## Strain along [100] under uniaxial stress as a route to a target effective hole mass in HfO2 (Pca2_1)

For HfO2 (Pca2_1), the aim is an effective hole mass of 2.07 mₑ, within 0.02 mₑ, and the strain along [100] under uniaxial stress needed for it is sought through calculations with PBE in VASP. Runs could be performed at 0, +1, +2 and +3 % and at no other settings.

A first calculation at +3 % gives 2.36 mₑ. With the first run placed at the extreme end of the range and its result too high, the search could only move in one direction. +1 % was therefore tried next, giving 1.96 mₑ.

Drawing a straight line through the last two results puts the target near +1.5 %, so the next run is at +2 %, the closest setting available. It gives 2.07 mₑ. That result is within the tolerance, and no further runs were needed.